### Which of the crystals of space group P4mm reaches the wanted mean nearest-neighbour distance

The aim is to find, among 11 crystals of space group P4mm, a crystal whose mean nearest-neighbour distance is 2.128 Å to within 0.030 Å. The mean nearest-neighbour distance was computed with PBEsol in VASP, one candidate at a time. The mean atomic mass of every candidate is known in advance and is listed below.

```
candidate,mean atomic mass (u)
Sr2ZrPbO6,57.0
PbZrO3,69.3
TiVMnFe,52.4
MnNi9PdPt,73.7
AlIn4Sb4P,100.4
HfTiZnPd,99.5
BaZrS2F2,55.1
TaNb2PO10,39.8
TiNb5CN5,49.5
Al2NiRu,53.4
NdYAu2Bi4,182.9
```

In earlier results for crystals of space group P4mm, the mean atomic mass and the mean nearest-neighbour distance mostly rise together, so that a higher mean atomic mass goes with a larger mean nearest-neighbour distance. We use this to pick candidates.

For the first candidate, Al2NiRu, the calculation yields a mean nearest-neighbour distance of 2.521 Å.

Since the result is too high, we moved to a lower mean atomic mass and calculated TaNb2PO10 (39.8 u), obtaining 1.777 Å.

A linear estimate from the last two results places the target near a mean atomic mass of 46.2 u. The closest remaining candidate is TiNb5CN5, at 49.5 u, which gives 2.156 Å.

This crystal therefore meets the requirement, and no further candidates need to be calculated.